I searched 10 sheets that contain molybdenum for an in-plane Young's modulus of 58 N/m, allowing 3 N/m. The calculations were made with PET-MAD-S 1.6 in UPET 0.3.1, one candidate after another.

From earlier calculations, the mean nearest-neighbour distance of every candidate is already known. The values are as follows.

| candidate | mean nearest-neighbour distance (Å) |
|---|---|
| Mo3SeS5 | 2.4203 |
| WMoS4 | 2.4078 |
| TaMoTe4 | 2.7575 |
| Mo3Se2S4 | 2.4347 |
| MoS2 | 2.4087 |
| MoSe2 | 2.5317 |
| WMoSe4 | 2.5271 |
| MoO2 | 2.0270 |
| MoTe2 | 2.7287 |
| NbMoTe4 | 2.7654 |

To choose the next candidate, I relied on earlier results for sheets that contain molybdenum: those with a larger mean nearest-neighbour distance mostly show a lower in-plane Young's modulus.

The search began with NbMoTe4, which gave 53 N/m. As the value was too low, I moved to TaMoTe4, whose mean nearest-neighbour distance of 2.7575 Å is smaller. It gave 60 N/m. This is the crystal I was looking for, so the search ends here.